Finding the pressure at which GaAlP2 (P-4m2) attains a chosen density

Using PET-MAD-S 1.6 in UPET 0.3.1, I searched for the pressure at which the calculated density of GaAlP2 (P-4m2) equals 3.28 g/cm³ to within 0.01 g/cm³. Calculations can be carried out only at the following settings: 0, 1.5, 3 and 4.5 GPa.

The first run, at 4.5 GPa, gave 3.40 g/cm³. Given that pressure raises the density, and that the value so far was too high, the appropriate next setting was 3 GPa. At this setting I found 3.34 g/cm³. A straight line through the last two runs reaches the target at about 1.5 GPa. The nearest available setting is 1.5 GPa, which gave 3.29 g/cm³. This lies within the tolerance around the target of 3.28 g/cm³, so I ended the search after three runs.